Screening crystals of the CsCl type for a target density of states near the Fermi level

The aim is to find, among 8 crystals of the CsCl type, a crystal whose density of states near the Fermi level is within 0.02 states/eV per atom of 0.40 states/eV per atom. Each candidate is calculated in turn with PBE+D3 in CP2K.

The volume per atom of each candidate, known from earlier calculations, is listed below.

<table>
<tr><th>candidate</th><th>volume per atom (Å³)</th></tr>
<tr><td>SrHg</td><td>31.201</td></tr>
<tr><td>ZnCu</td><td>12.423</td></tr>
<tr><td>SrCd</td><td>33.190</td></tr>
<tr><td>LiAg</td><td>14.873</td></tr>
<tr><td>SrMg</td><td>36.587</td></tr>
<tr><td>InAg</td><td>20.974</td></tr>
<tr><td>LiHg</td><td>17.806</td></tr>
<tr><td>InAu</td><td>20.744</td></tr>
</table>

Among crystals of the CsCl type, a larger volume per atom has mostly gone with a higher density of states near the Fermi level in earlier results. The choice is guided by this.

First, LiAg is calculated, giving 0.29 states/eV per atom.

Being too low, the result calls for a larger volume per atom. InAg, with 20.974 Å³, gives 0.39 states/eV per atom.

This crystal matches the target of 0.40 states/eV per atom within tolerance and is the one sought, found after two runs.